It is to be found which of 8 films that contain nickel reaches a maximum atomic spin moment of 1.966 μB to within 0.070 μB. For this, vdW-DF-cx calculations in SIESTA 5.4.2 are run on one candidate at a time. Before the values were calculated, the structures were relaxed with PBE. Earlier calculations provide the density of states near the Fermi level of every candidate, as shown below.

| candidate | crystal structure | film | DOS within 0.2 eV of the Fermi level (states/eV per atom) |
|---|---|---|---|
| Fe3Ni2(001) | Immm | 20.0 Å | 0.922 |
| NiPt(11-20) | WC type | 9.5 Å | 1.703 |
| CoNiPt(010) | Imm2 | 3.6 Å | 1.652 |
| NiO(001) | rock salt | 8.4 Å | 0.814 |
| FeNi(11-20) | WC type | 8.8 Å | 1.027 |
| NiPd(100) | Pmmn | 5.4 Å | 1.972 |
| Ni3Pt2(001) | C2/m | 8.4 Å | 1.709 |
| Ni2Pd(11-20) | P-3m1 | 4.0 Å | 1.834 |

Earlier results for films that contain nickel show that those with a higher density of states near the Fermi level mostly have a smaller maximum atomic spin moment. This trend is used to guide the choice of candidates.

A first calculation was made for Fe3Ni2(001), giving 2.621 μB. That is too high, so the next candidate should have a higher density of states near the Fermi level: FeNi(11-20), with a density of states near the Fermi level of 1.027 states/eV per atom. It gives 3.110 μB. Contrary to the rule of thumb, FeNi(11-20) gave a value further from the target, which shows that the density of states near the Fermi level does not decide the matter alone. The search was then continued. Since the result was too high, CoNiPt(010) was chosen next for its higher density of states near the Fermi level of 1.652 states/eV per atom. A value of 1.967 μB was obtained. This is the crystal that was looked for, and no further candidates are examined. In total, three runs were required.